Sought: which of 15 crystals that contain tungsten has a density of states near the Fermi level of 0.631 states/eV per atom, within 0.030 states/eV per atom. The density of states near the Fermi level is calculated with PBEsol in VASP, one candidate at a time. Values of volume per atom from earlier calculations are given for each candidate in the table below.

<table>
<tr><th>candidate</th><th>volume per atom (Å³)</th></tr>
<tr><td>Mn3WSb4 (P2/m)</td><td>18.95</td></tr>
<tr><td>TiWSi2 (R-3m)</td><td>15.64</td></tr>
<tr><td>NbIr6W (P-6m2)</td><td>14.47</td></tr>
<tr><td>CuPt2W (P4/mmm)</td><td>14.17</td></tr>
<tr><td>PtWO4 (Cmmm)</td><td>11.27</td></tr>
<tr><td>Ta3W (P4/mmm)</td><td>17.09</td></tr>
<tr><td>Hf4WC5 (R-3m)</td><td>11.74</td></tr>
<tr><td>TaIrWMo (F-43m)</td><td>15.64</td></tr>
<tr><td>Sr2CoWO6 (Fm-3m)</td><td>12.15</td></tr>
<tr><td>Nb2WCN2 (Pm)</td><td>11.16</td></tr>
<tr><td>WMo7 (P2/m)</td><td>15.41</td></tr>
<tr><td>ReWPb2O6 (Fm-3m)</td><td>12.62</td></tr>
<tr><td>TaNbW2 (Cmm2)</td><td>16.53</td></tr>
<tr><td>WMoSi3Ge (P4mm)</td><td>13.72</td></tr>
<tr><td>TaW3C2N2 (Cm)</td><td>10.33</td></tr>
</table>

Earlier results for crystals that contain tungsten show that those with a larger volume per atom mostly have a higher density of states near the Fermi level. This was used to guide the choice.

A first calculation, for NbIr6W, gives 0.446 states/eV per atom. Too low. Next comes TiWSi2, whose volume per atom is larger (15.64 Å³). Result: 0.573 states/eV per atom. The last two results, joined by a straight line, point to a volume per atom of about 16.17 Å³. Nearest among those left is TaNbW2 (16.53 Å³), which gives 0.649 states/eV per atom. The crystal sought has been found.